The question is at which biaxial strain in the (001) plane the in-plane stress of Pb4Te2SeS (Pmm2) reaches −0.7 GPa, to within 0.1 GPa. We answer it by calculation with PBE in the unnamed plane-wave code. We should keep in mind that runs can only be made at the following settings: -1.6, -0.8, +0.8 and +1.6 %.

The first run, at −1.6 %, gives −1.4 GPa. The value so far is too low. Since more stretching needs more tensile stress, the next setting should lie on the side this indicates, and so we take +0.8 %, which gives 0.6 GPa. If we draw a straight line through the last two points, it meets the target near −0.76 %. We take −0.8 %, the closest setting we have, and obtain −0.7 GPa. That meets the tolerance, and we can stop after three runs.

The table below lists every run described above, in the order in which they were made.

| strain (%) | in-plane stress (GPa) |
|---|---|
| −1.6 | −1.4 |
| 0.8 | 0.6 |
| −0.8 | −0.7 |